**Identification among crystals that contain selenium of a crystal with a given minimum direct gap**

This entry records the search for a crystal, among 11 crystals that contain selenium, with a minimum direct gap of 1.41 eV, within 0.07 eV. The minimum direct gap is calculated with HSE06 in VASP, one candidate at a time.

The values of the mean atomic mass, known beforehand for all candidates, are given in the table below.

```json
[
  {"candidate": "Cu2AgPSe4", "structure": "I-42m", "mean atomic mass (u)": 72.73},
  {"candidate": "LaAlSe3", "structure": "R-3c", "mean atomic mass (u)": 80.56},
  {"candidate": "Pt8SeS7", "structure": "P1", "mean atomic mass (u)": 116.50},
  {"candidate": "Zn2BeTeSe2", "structure": "P3m1", "mean atomic mass (u)": 70.89},
  {"candidate": "InAgSeS", "structure": "R3m", "mean atomic mass (u)": 83.43},
  {"candidate": "ZnCdPbSe3", "structure": "P3m1", "mean atomic mass (u)": 103.65},
  {"candidate": "AlCd2AgSe4", "structure": "I-42m", "mean atomic mass (u)": 84.44},
  {"candidate": "Pb3TeSe2", "structure": "P2/m", "mean atomic mass (u)": 151.19},
  {"candidate": "Na3AsSe4", "structure": "I-43m", "mean atomic mass (u)": 57.47},
  {"candidate": "Cd3Hg2SeS4", "structure": "I-4m2", "mean atomic mass (u)": 94.56},
  {"candidate": "Al2TeSe2", "structure": "P1", "mean atomic mass (u)": 67.90}
]
```

The search is guided by earlier results for crystals that contain selenium: in these, a higher mean atomic mass is mostly accompanied by a smaller minimum direct gap.

The initial calculation, for LaAlSe3, returns 1.31 eV. With the value too low, Cu2AgPSe4 is chosen next for its lower mean atomic mass of 72.73 u. The calculation returns 1.45 eV. The deviation from the target is within the tolerance, which identifies this crystal as the one sought.